# Which of the crystals that contain copper has the wanted elastic constant C44

We search 12 crystals that contain copper for one with an elastic constant C44 of 30.6 GPa, within 2.0 GPa. Each candidate is calculated separately with PET-MAD-S 1.6 in UPET. Here is the volume per atom of each candidate, taken from earlier calculations.

| candidate | volume per atom (Å³) |
|---|---|
| AlCuAg2 (I-4m2) | 15.1 |
| CuHgPt2 (Heusler) | 15.8 |
| CuS (zinc blende) | 17.2 |
| TiZnCu2S4 (I-42m) | 18.8 |
| Al4CuRh (I422) | 15.1 |
| In2CuAu (P-3m1) | 20.5 |
| MgCu4S5 (I-4) | 18.2 |
| HfCu2WO6 (R-3) | 11.1 |
| GaCuSe2 (P-4m2) | 21.8 |
| LiCuIBr (R3m) | 26.3 |
| Be2GaCuS4 (I-42m) | 16.4 |
| MgCu2SeS2 (I-4m2) | 20.0 |

We use a trend from earlier results for crystals that contain copper: where the volume per atom is larger, the elastic constant C44 is mostly lower. We calculate MgCu2SeS2 first and get 21.7 GPa. The value is below the target. We move to a smaller volume per atom and try TiZnCu2S4 (18.8 Å³), which gives 27.8 GPa. A line through the last two points suggests a volume per atom of roughly 18.2 Å³. Among those left, MgCu4S5 is closest at 18.2 Å³ and gives 23.7 GPa. MgCu4S5 goes the wrong way, against the rule of thumb. The volume per atom alone does not decide the result. Since the result is too low, the next candidate has a smaller volume per atom: Be2GaCuS4, at 16.4 Å³, giving 65.2 GPa. The linear estimate is a volume per atom of about 17.9 Å³. The closest remaining candidate is CuS, at 17.2 Å³, which gives 31.5 GPa. This is the crystal we wanted. We stop here.